**Matching a required density among crystals of space group Pmm2 that contain tin**

Calculations with PBEsol in GPAW 26.7.0, made for one candidate at a time, are to find which of 15 crystals of space group Pmm2 that contain tin has a density of 11.955 g/cm³, within 0.300 g/cm³. The search can draw on the mean atomic mass of each candidate, already known and given in the table below.

```
candidate      mean atomic mass (u)
Ag3Au3Sn2                    143.99
CuAgSn2                      102.21
GeSn6C5                       70.41
Ba3Sn4PbO12                   64.30
GaCu6Sn                       71.21
MoSnPbC                      108.47
SiGeSn2                       84.53
Ta3Nb3Sn2                    132.37
Ba3CdSn4O12                   59.56
GeSn2Pb5                     168.26
Au3Pd3Sn2                    143.45
SiSn2C                        69.38
Sc2SnPbO6                     51.18
CaSn2PbO6                     58.07
TiSi2Ge4SnO16                 32.05
```

Since earlier results for crystals of space group Pmm2 that contain tin mostly pair a higher mean atomic mass with a higher density, the candidates are chosen accordingly.

1. The calculation for the first candidate, SiGeSn2, yields 5.090 g/cm³.
2. The result is too low. The next candidate therefore has a higher mean atomic mass: Ag3Au3Sn2, at 143.99 u, which gives 12.663 g/cm³.
3. A linear estimate from the last two results places the target near a mean atomic mass of 138.43 u. The closest remaining candidate is Au3Pd3Sn2, at 143.45 u, which yields 13.982 g/cm³.
4. The rule of thumb fails for Au3Pd3Sn2, whose result lies further from the target. Other things besides the mean atomic mass matter, and the search continues. To bring the value down, a crystal with a lower mean atomic mass is needed. CuAgSn2, with 102.21 u, gives 8.166 g/cm³.
5. The last two results, joined by a straight line, point to a mean atomic mass of about 129.08 u. The next candidate is Ta3Nb3Sn2, whose mean atomic mass of 132.37 u comes closest, and it gives 12.102 g/cm³.

This crystal is therefore the one sought, and the search ends.